Mean nearest-neighbour distance of LaYAl2O6 (R32) as a function of biaxial strain in the (0001) plane

Which biaxial strain in the (0001) plane gives LaYAl2O6 (R32) a mean nearest-neighbour distance of 2.024 Å, within 0.001 Å? This is found by calculation, with MACE-MPA-0 in MACE. The choice is restricted to -0.8, 0, +0.8 and +1.6 %.

The first run, at −0.8 %, gives 1.996 Å. 0 % is tried next because the value so far is too low and stretching a crystal usually moves its atoms apart. The result is 2.005 Å. Drawing a straight line through the last two results puts the target near +1.69 %. At +1.6 %, the nearest available, the value is 2.024 Å. That meets the target of 2.024 Å within the tolerance, so no further runs are needed.